## Finding the share of Cd replaced by Mg at which CdS (zinc blende) reaches a chosen volume per atom

For CdS (zinc blende), the question is what share of Cd replaced by Mg gives a volume per atom of 26.16 Å³, within 0.20 Å³. Runs at different settings were calculated in the chgnet package with CHGNet 0.3.0. Calculations can only be carried out at the following settings: 0, 16.7, 66.7, 83.3 and 100 %.

The search starts at 100 %, where the result is 23.05 Å³.

Since the first result was too low and it came from the setting at the very end of the range, the search had to move in the only direction left. This led to 83.3 %, which gave 23.62 Å³.

A linear estimate from the last two runs gives about 9 %. The next run is therefore made at 16.7 %, the nearest available setting, and gives 25.68 Å³.

A straight line through the last two runs reaches the target at about 1 %. The nearest setting available is 0 %, which gives 26.19 Å³.

Since this lies within the tolerance, no further runs are needed.